Which of the crystals that contain lead has the minimum direct gap I want?

Among 9 crystals that contain lead, I looked for a minimum direct gap of 1.089 eV to within 0.040 eV, calculating one candidate at a time with PBE+D3 in CP2K 2026.2.

The table below lists the formation energy for every candidate, taken from earlier calculations.

```
candidate                  formation energy (eV/atom)
Zn5PbS6 (P3m1)                                 -0.801
HgPbS2 (R3m)                                   -0.315
SiPbP2 (P3m1)                                   0.044
HgPbTe2 (P3m1)                                 -0.213
Cs2BaPbI6 (P4/mmm)                             -1.654
BaSn2PbO6 (I-42m)                              -1.724
CsPbI3 (cubic perovskite)                      -1.352
SnPbCl6 (R3)                                   -1.104
HgPbTe2 (R3m)                                  -0.102
```

Earlier results offer a useful hint for crystals that contain lead. Those with a higher formation energy mostly have a smaller minimum direct gap, so I chose with that in mind. The first candidate is BaSn2PbO6, and its minimum direct gap comes out as 1.228 eV. The result is above the target, so I picked CsPbI3, whose formation energy is higher at -1.352 eV/atom. It gives 1.086 eV. This is the crystal I was looking for, and the search ends after two runs.